# Matching a target density in HfSnSe2S2 (P3m1) through the biaxial strain in the (0001) plane

Here the goal is a density of 6.46 g/cm³ for HfSnSe2S2 (P3m1), within 0.02 g/cm³, and the setting to vary is biaxial strain in the (0001) plane. All runs use PBE+D3(BJ) in GPAW 26.7.0. Settings other than -3.6, -2.4, -1.2 and 0 % could not be run, so only those values are covered.

I began at 0 % and got 6.11 g/cm³. So far the result is too low, and stretching a crystal usually lowers its density. That points to -2.4 %, and running it gave 6.33 g/cm³.

A straight line through the last two runs reaches the target at about -3.8 %. The nearest available setting is -3.6 %, which gives 6.45 g/cm³. Close enough: the result is within tolerance, and three runs were needed in total.